To find a band gap of 1.1 eV within 0.1 eV among 9 crystals that contain oxygen, we calculated the candidates one at a time with RPBE in ABINIT. Before these calculations, all structures had been relaxed with PBE.

The candidates and their known values of mean atomic mass are listed below.

| candidate | mean atomic mass (u) |
|---|---|
| HfSiO4 (Cmmm) | 45 |
| ScTaPb2O6 (Fm-3m) | 74 |
| ZrO2 (fluorite) | 41 |
| ZrSiO4 (P2_1) | 31 |
| LiNbO3 (R-3c) | 30 |
| Si2GeO6 (C2) | 25 |
| YAlO3 (R-3c) | 33 |
| Zr2GeO6 (C2) | 39 |
| GaInCu2O4 (P-3m1) | 47 |

Among crystals that contain oxygen, a higher mean atomic mass has mostly gone with a smaller band gap in earlier results, and the search uses that as a guide.

First up is Si2GeO6. Its band gap comes out at 4.8 eV. That is too high, so next comes a crystal with a higher mean atomic mass: GaInCu2O4, at 47 u. It gives 0.4 eV. Going by a linear estimate through the last two results, the target needs a mean atomic mass of about 44 u. Next is HfSiO4, closest at 45 u, which gives 1.9 eV. We stopped here without finding a suitable crystal. Judging by the data collected and the rule that guided the choices, a mean atomic mass from 45 u to 47 u is what's needed. None of the candidates not yet computed sits in that window. The best we got was 0.4 eV, for GaInCu2O4.